It was to be determined at which thickness of a hydrogen-capped film with (11-20) faces the ionisation energy of SiC (wurtzite) comes to 5.15 eV within 0.02 eV. Calculations were performed with GPAW at the PBEsol level. Only the settings 4.6, 6.2, 7.7 and 9.2 Å can be used for the runs.

The first run, at 9.2 Å, gave 5.07 eV.

A value below the target was obtained in the first run, which used a setting at one end of the range. The search is therefore continued on the one remaining side, with 7.7 Å. The result is 5.15 eV. The tolerance is met, and the search is concluded with two runs in total.